We search for the pressure at which the lattice parameter a of FeNi3Si2 (P-3m1) equals 3.8446 Å within 0.0060 Å, using PBE in VASP 6.6.1. Runs can only be done at 0, 3, 6 and 12 GPa. Nothing in between is available.

We start at 12 GPa and obtain 3.8338 Å. So far the result is too low. It is known that pressure usually shortens the lattice parameters. This points to 3 GPa as the next setting, and it gives 3.8782 Å.

The target lies between the results at 3 GPa and 12 GPa, so the next run is at 6 GPa, between them. It gives 3.8624 Å. Neither 6 GPa nor 12 GPa, adjacent among the available settings, gives a result within the tolerance, although their results enclose 3.8446 Å. The closer of the two is 12 GPa with 3.8338 Å. A linear estimate places the crossing at about 9.7 GPa.